For Sr2TiBr2N2 (I4/mmm), the strain along [001] under uniaxial stress was sought at which the density equals 4.926 g/cm³ to within 0.007 g/cm³, using UPET with PET-OMAD-S. Runs can be carried out at -1.6, -0.8, 0, +0.8 and +1.6 % and at no other settings.

At −1.6 %, the first calculation yielded 5.032 g/cm³. Because stretching a crystal usually lowers its density, a result that is too high indicates on which side the next setting lies. 0 % was therefore run, giving 4.965 g/cm³.

Joining the last two results by a straight line puts the target at roughly +0.93 %. At +0.8 %, the nearest available setting, the result was 4.926 g/cm³. The required value of 4.926 g/cm³ is reproduced within the tolerance. No further settings were tried.